## A target minimum direct gap among crystals of space group R3m

There are 13 crystals of space group R3m to choose from, and the target is a minimum direct gap of 1.95 eV, within 0.10 eV. Each candidate gets its own PBEsol calculation in VASP 6.6.1. As a starting point, here is the volume per atom of each candidate from earlier calculations.

| candidate | volume per atom (Å³) |
|---|---|
| Tl3SbTe3 | 33.33 |
| ScAlCdO4 | 12.28 |
| Al4GaN5 | 10.66 |
| MgZn3Se2S2 | 21.65 |
| CaScGaN2 | 13.88 |
| Al7InP8 | 21.04 |
| MgZnSe2 | 24.23 |
| MgZn3S4 | 20.03 |
| Mg2TeSe | 29.60 |
| Ga5As3P2 | 21.61 |
| Zn2BeS3 | 17.54 |
| Ga3In2N5 | 12.98 |
| TiGe2SnO6 | 12.83 |

For crystals of space group R3m, earlier calculations suggest that the minimum direct gap is mostly smaller when the volume per atom is larger. The choice of candidates follows that trend. The first candidate is MgZn3S4, and its minimum direct gap comes out as 2.19 eV. Above the target, then. Next in line is MgZn3Se2S2, chosen for its larger volume per atom of 21.65 Å³, and it gives 1.53 eV. Going by a straight line through the last two results, the target should sit at a volume per atom of about 20.62 Å³. Next comes Al7InP8 (21.04 Å³), giving 1.96 eV. This crystal fits, and the search ends here.